Here's a search through 9 films that contain sulfur for a work function of 5.9 eV (tolerance 0.1 eV). Each work function is a PBE calculation in GPAW, done one candidate at a time.

Here is the mean nearest-neighbour distance for each candidate, taken from earlier calculations:

```
candidate,crystal structure,film,mean nearest-neighbour distance (Å)
W2SO3(100),–,"10 Å, S at the surface",2.01
LiCrSeS(11-20),R3m,5.4 Å,2.38
CuSeS(100),Pca2_1,9.0 Å,2.28
V2SO3(100),–,"9 Å, S at the surface",1.92
VS(100),Pnma,11.7 Å,2.32
CuS(0001),P6_3/mmc,13.7 Å,2.23
Rb2PtS2(100),Immm,7.4 Å,2.64
MnS2(001),Pa-3,11.0 Å,2.25
Pb3SeS2(11-20),P-3m1,6.4 Å,2.85
```

What helps here is that, in earlier results for films that contain sulfur, a larger mean nearest-neighbour distance has mostly come with a smaller work function. So the mean nearest-neighbour distance can guide which one to check.

I started with CuS(0001), which gives 3.7 eV. Since the result is below the target, I picked a crystal with a smaller mean nearest-neighbour distance, V2SO3(100) with 1.92 Å, and got 5.9 eV. This crystal fits 5.9 eV, which means the search is over after two runs.